This section describes a search among 10 crystals that contain cobalt for a shear modulus of 28.18 GPa, allowing 3.00 GPa. Candidates are calculated one at a time with PET-OMat-S in UPET.

For each candidate, the volume per atom is already known from earlier calculations, and we list it below.

```
candidate,volume per atom (Å³)
Na2MnCoAs2 (P-4m2),18.3
CrGaFeCo (F-43m),12.4
CoNiPd (I4mm),12.4
ZnCdCo2O4 (Cm),13.4
Co7NiSi8 (R3),10.9
Li2FeCoP2 (P-4m2),13.2
ZrInFeCo (F-43m),15.4
CoRh (NiAs type),12.7
Co9Mo (P-6m2),11.4
TaCo4Ni2Mo (Amm2),11.8
```

We know from earlier results that, within crystals that contain cobalt, a larger volume per atom usually comes with a lower shear modulus, and we let this guide the choice.

1. The search opens with CoRh, which gives 101.85 GPa.
2. Too high. Following the rule of thumb, we move to a larger volume per atom and calculate Na2MnCoAs2 (18.3 Å³), which gives 26.81 GPa.

This value lies within the tolerance of the target, so this crystal is the one we were looking for.